Crystals that contain mercury: matching a target density of states near the Fermi level

Among 8 crystals that contain mercury, one with a density of states near the Fermi level of 0.199 states/eV per atom is sought. The tolerance is 0.009 states/eV per atom. Candidates are calculated one after the other with PBE+D3 in CP2K 2026.2. For each candidate, the mean nearest-neighbour distance is known from previous calculations. The table collects these values.

| candidate | mean nearest-neighbour distance (Å) |
|---|---|
| CdHgAsF (P-6m2) | 2.58 |
| CdHgPF (P-6m2) | 2.49 |
| CdHgBiF (P-6m2) | 2.79 |
| CdHgSbF (P-6m2) | 2.72 |
| Hg3AsP (P-6m2) | 2.62 |
| LiHg (CsCl type) | 2.85 |
| Hg3As2 (Pn-3m) | 2.82 |
| Hg3P2 (Pn-3m) | 2.72 |

Earlier results for crystals that contain mercury show a trend. Those with a larger mean nearest-neighbour distance mostly have a higher density of states near the Fermi level. This guides the choice. The rule applies only to crystals that contain mercury.

First candidate: CdHgBiF. The calculation gives 0.237 states/eV per atom.

The result is above the target. So a crystal with a smaller mean nearest-neighbour distance comes next: CdHgSbF, at 2.72 Å. It yields 0.196 states/eV per atom.

Result for CdHgSbF: 0.196 states/eV per atom. It meets the target. The search needed two runs.